For SrAgSF (P4/nmm), we ask which strain along [001] under uniaxial stress gives a volume per atom of 18.15 Å³, with a tolerance of 0.01 Å³, and answer it with PET-OMAD-S runs in UPET. Runs can be performed at -3.6, -2.4, -1.2 and 0 %, but not at any intermediate setting.

Our first run is at -1.2 % and gives 18.06 Å³. The value we have is too low, and stretching a crystal usually gives it more volume. This places the next run at 0 %, which returns 18.15 Å³. The result falls within the tolerance, and no further runs are needed.